At which biaxial strain in the (001) plane does the band gap of ZnS (zinc blende) come to 3.794 eV, within 0.002 eV? This was determined from mBJ calculations in VASP 6.6.1. The crystal structures used here had previously been relaxed with PBEsol. Only the settings -1, 0, +1 and +2 % are accessible in the present set of runs.

A first calculation at +1 % results in 3.710 eV. Being too low, the result alone does not indicate the way to go, so we tried 0 % next and obtained 3.789 eV. Because the previous step did not go far enough, the next run was at -1 %. It gives 3.793 eV. Since this result is within the tolerance, no further runs were needed. In total, the search took three runs.